### Matching a target mean nearest-neighbour distance among crystals of space group R3m

Calculations with CHGNet 0.3.0+D3(BJ), run in the chgnet package, are made one candidate at a time to find which of 10 crystals of space group R3m reaches a mean nearest-neighbour distance of 2.05 Å, within 0.02 Å. The candidates and their known values of the mean atomic mass are given below.

```
candidate,mean atomic mass (u)
Zn3Cd2Te2S3,77.2
InSe,96.9
Zn3Cd2O5,50.1
In4Se3S,91.0
Zn2SeS,60.4
Cd2SeS,84.0
BaTiO3,46.6
SiPbC2,64.8
Mg2SeS,39.9
MoSe2,84.6
```

The choice here is guided by earlier results for crystals of space group R3m: a higher mean atomic mass mostly comes with a larger mean nearest-neighbour distance.

First in line is Cd2SeS, with a calculated value of 2.56 Å. Since the value is too high, we turn to BaTiO3, with a lower mean atomic mass of 46.6 u. The result is 2.06 Å. With this result, the search has found its crystal after two runs.